Which of 10 crystals that contain titanium has a formation energy of −0.6558 eV/atom, within 0.1000 eV/atom? We calculate the formation energy one candidate at a time with LDA in SIESTA 5.4.2.

The table lists the mean nearest-neighbour distance for every candidate, taken from previous calculations.

| candidate | structure | mean nearest-neighbour distance (Å) |
|---|---|---|
| HfTiC2 | P4/mmm | 2.2173 |
| Sr2ZrTiO6 | P4/mmm | 2.1167 |
| Ti3TaTe8 | P-3m1 | 2.7395 |
| TiZnI6 | R-3 | 2.7301 |
| ZrTiWC | P-6m2 | 2.3323 |
| HfTiPb2O6 | I4mm | 2.0684 |
| Ti2InN | P6_3/mmc | 2.2832 |
| TiSnS4 | P3m1 | 2.4877 |
| TiTaNbSi6 | P2 | 2.5419 |
| TiNbMo2 | Imm2 | 2.6816 |

Earlier results for crystals that contain titanium show that a larger mean nearest-neighbour distance mostly goes with a higher formation energy, which guides the choice of candidates.

Starting with Ti2InN, we obtain a formation energy of −1.4788 eV/atom. The result falls short of the target. We turn to TiSnS4, whose mean nearest-neighbour distance is larger at 2.4877 Å, and obtain −1.0306 eV/atom. The last two results, joined by a straight line, point to a mean nearest-neighbour distance of roughly 2.6587 Å. TiNbMo2, with 2.6816 Å, is nearest among those left and returns −0.1479 eV/atom. A straight line through the last two results puts the target at a mean nearest-neighbour distance of about 2.5700 Å. Of the remaining candidates, TiTaNbSi6 comes nearest (2.5419 Å) and gives −0.6418 eV/atom. The search concludes with this crystal, which matches the target.